Using VASP with PBE, candidates from 14 films with (001) faces that contain germanium are calculated one by one until the surface energy matches 1.04 J/m² within 0.04 J/m². For each candidate, the mean nearest-neighbour distance was obtained in earlier calculations. The values are collected here.

```json
[
  {"candidate": "HfVGe(001)", "crystal structure": "I4/mmm", "film": "14.4 Å", "mean nearest-neighbour distance (Å)": 2.651},
  {"candidate": "WSiGe(001)", "crystal structure": "Cmcm", "film": "11.6 Å", "mean nearest-neighbour distance (Å)": 2.572},
  {"candidate": "Si3GeO8(001)", "crystal structure": "Immm", "film": "9.2 Å", "mean nearest-neighbour distance (Å)": 1.766},
  {"candidate": "Ta3Si4Ge2(001)", "crystal structure": "C2", "film": "20.0 Å", "mean nearest-neighbour distance (Å)": 2.602},
  {"candidate": "Co2SiGe(001)", "crystal structure": "P2_1", "film": "9.1 Å", "mean nearest-neighbour distance (Å)": 2.295},
  {"candidate": "GeO2(001)", "crystal structure": "Pa-3", "film": "7.1 Å", "mean nearest-neighbour distance (Å)": 1.840},
  {"candidate": "PtRuSiGe(001)", "crystal structure": "P2_1", "film": "9.8 Å", "mean nearest-neighbour distance (Å)": 2.480},
  {"candidate": "GeSnO4(001)", "crystal structure": "P2_1/c", "film": "7.5 Å", "mean nearest-neighbour distance (Å)": 1.902},
  {"candidate": "Ru2SiGe(001)", "crystal structure": "P2_1", "film": "9.7 Å", "mean nearest-neighbour distance (Å)": 2.412},
  {"candidate": "Al4GeO8(001)", "crystal structure": "C2/m", "film": "7.6 Å", "mean nearest-neighbour distance (Å)": 1.797},
  {"candidate": "MgGeO3(001)", "crystal structure": "C2/m", "film": "5.9 Å", "mean nearest-neighbour distance (Å)": 1.906},
  {"candidate": "NiRuSiGe(001)", "crystal structure": "P2_1", "film": "9.5 Å", "mean nearest-neighbour distance (Å)": 2.374},
  {"candidate": "Ni2SiGe(001)", "crystal structure": "P2_1", "film": "4.7 Å", "mean nearest-neighbour distance (Å)": 2.356},
  {"candidate": "NiPd2IrGe2(001)", "crystal structure": "P-4m2", "film": "12.9 Å", "mean nearest-neighbour distance (Å)": 2.499}
]
```

Earlier results for films with (001) faces that contain germanium show that those with a larger mean nearest-neighbour distance mostly have a higher surface energy, and this guides the choice.

1. As a first candidate, NiPd2IrGe2(001) gives 1.15 J/m².
2. Too high. A smaller mean nearest-neighbour distance is needed, so Ru2SiGe(001) (2.412 Å) is next, giving 2.09 J/m².
3. Against the rule of thumb, Ru2SiGe(001) takes the result further from the target. Clearly mean nearest-neighbour distance is not the only factor, and the search continues. Since the result is too high, we pick a crystal with a smaller mean nearest-neighbour distance, namely Si3GeO8(001) (1.766 Å), and get 1.04 J/m².

Here the search ends, since this is the crystal we wanted.